The target is a volume per atom of 9.600 Å³ for Si2GeSnO8 (Pmmm), within 0.010 Å³. To find the strain along [010] under uniaxial stress that gives it, runs with rigid-ion Morse in LAMMPS 22 Jul 2025 were made. Only the following settings are available for the runs: 0, +0.8, +1.6 and +2.4 %.

The search begins at +1.6 %, which gives 9.623 Å³. Because stretching a crystal usually gives it more volume, a value that is too high calls for a move toward 0 %. The run there gives 9.520 Å³. With the target bracketed by 0 % and +1.6 %, the run at +0.8 % follows, giving 9.571 Å³. The search ends without a match. Between +0.8 % and +1.6 %, which are neighbours among the available settings, the target of 9.600 Å³ is bracketed, yet both results miss the tolerance. The nearer one belongs to +1.6 % (9.623 Å³), and linear interpolation puts the target at about +1.25 %.